Using VASP with PBE, we look for the biaxial strain in the (0001) plane at which the volume per atom of LaYAl2O6 (R32) comes to 10.670 Å³, to within 0.020 Å³. Runs are possible only at -2.4, -1.6, -0.8 and 0 %.

At 0 %, the first run gives 10.792 Å³. So far the result is too high. Because stretching a crystal usually gives it more volume, the search turns to -1.6 %. The run there gives 10.532 Å³. By a linear estimate, the target lies at about -0.75 %. Running at the nearest setting, -0.8 %, yields 10.661 Å³. The target of 10.670 Å³ is met within the tolerance, and the search is complete after three runs.